The question is at which strain along [010] under uniaxial stress the minimum direct gap of In2SbCl (Pmn2_1) reaches 0.55 eV, within 0.01 eV. I answered it with PBE+D3(BJ) calculations in Quantum ESPRESSO. The structures were not relaxed with the method used here. That step was done with PBEsol. Any run would have to use one of -2, -1, 0, +1 and +2 %.

At -1 %, the first result is 0.58 eV.

This is too high. I needed a second point to see the direction. At -2 % I get 0.62 eV.

A straight line through the last two runs reaches the target at about -0.3 %. The nearest available setting is 0 %, which gives 0.55 eV.

That is close enough to the target of 0.55 eV, and I stopped there.